Screening crystals that contain aluminium by bulk modulus

Which of 15 crystals that contain aluminium has a bulk modulus of 168.1 GPa, within 6.0 GPa? I calculate the bulk modulus with PBEsol in VASP 6.6.1, one candidate at a time.

The table shows the formation energy of the candidates, taken from earlier calculations.

```
candidate,structure,formation energy (eV/atom)
AlGaAu2O4,R-3m,-1.6061
Ti4AlSiN2,P-6m2,-1.3470
Al3Ga3SbAs3P2,P31m,-0.3493
Al2Ga2InP5,Imm2,-0.4194
Sc5AlN6,P-3m1,-1.9380
Al2InSb2As,P3m1,-0.1549
Al5Co,P2/m,-0.1346
GaAlAs2,Pmc2_1,-0.3617
Na2AlIn,F-43m,-0.0009
Al2InSb3,I-4m2,-0.0900
AlPd,P2_13,-0.9373
Al2GaSb2P,Cm,-0.2168
AlIn2N3,P-3m1,-0.2564
AlInB2O6,R-3,-2.4875
Al3SbAsP,C222_1,-0.3309
```

Earlier results on crystals that contain aluminium link a higher formation energy to a lower bulk modulus in most cases, and I rely on that when picking candidates.

The first candidate is Na2AlIn. Its bulk modulus comes out as 29.9 GPa. To bring the value up, I go to a crystal with a lower formation energy: Ti4AlSiN2 (-1.3470 eV/atom). It gives 177.9 GPa. The result lies above the target. Next I take AlPd, with a higher formation energy of -0.9373 eV/atom, and obtain 167.0 GPa. This crystal meets the requirement, so no further candidates need to be checked.